This search asks which biaxial strain in the (0001) plane gives Si7Ge2Sn (R3m) a density of 3.44 g/cm³, with a tolerance of 0.01 g/cm³. The answer comes from a series of calculations with PET-MAD-S 1.6 in UPET. Only 0, +0.75, +1.5 and +2.25 % are available as settings for the runs, and any answer must be chosen from among them.

We begin with a first run at +2.25 %, which gives 3.36 g/cm³.
With a value that is too low, we can use what physics tells us to pick the next setting. In this case stretching a crystal usually lowers its density, which points toward +0.75 %, and that setting gives 3.44 g/cm³.
The result lies within the tolerance, which means the search is finished. Reaching 3.44 g/cm³ took two runs.